The question is which of 10 crystals of three elements has a transverse speed of sound of 2.463 km/s, within 0.100 km/s. The transverse speed of sound is calculated for one candidate at a time with MACE-MPA-0 in MACE 0.3.16.

The mean nearest-neighbour distance values below come from earlier calculations, one for each candidate.

```
candidate	structure	mean nearest-neighbour distance (Å)
TiRuTe	half-Heusler	2.669
In5Cu6Ag	P3m1	2.661
Mg3CuO4	Pm-3m	2.125
Zr4HfN5	I4/m	2.270
AlCoCu2	R3m	2.506
TlCuSe2	P-4m2	2.520
TaNbN2	Pm	2.068
MnCoRh6	P-6m2	2.660
AlOs2Mo	Heusler	2.643
Co3Ni4Si4	P3m1	2.298
```

Earlier results show that, for crystals of three elements, those with a larger mean nearest-neighbour distance mostly have a lower transverse speed of sound. The choice of candidates follows this. For the first calculation I took Mg3CuO4. The result is 4.752 km/s. Since the result is too high, I moved to a crystal with a larger mean nearest-neighbour distance, namely AlOs2Mo (2.643 Å), which gives 2.468 km/s. With this result the crystal counts as a match for 2.463 km/s, and no further candidates need to be checked.